### RbMgF3 (cubic perovskite): share of Rb replaced by Na required for a given volume per atom

The share of Rb replaced by Na at which the volume per atom of RbMgF3 (cubic perovskite) equals 13.471 Å³, to within 0.090 Å³, is found by calculations in SevenNet with SevenNet-0. Admissible settings: 0, 25, 50, 75 and 100 %. No intermediate values can be computed.

A first calculation at 0 % returns 14.085 Å³. The first run lies at a limit of the range, and its result is too high. Only one direction is left. The run at 50 % gives 13.224 Å³. From the last two runs, a straight line puts the target near 36 %. Taking the closest setting, 25 %, gives 13.650 Å³. Between 25 % and 50 % there is no further setting, and the target 13.471 Å³ falls between their results. Neither is within the tolerance. The best available setting is 25 %, which gives 13.650 Å³. Interpolating linearly gives an estimate of about 36 %.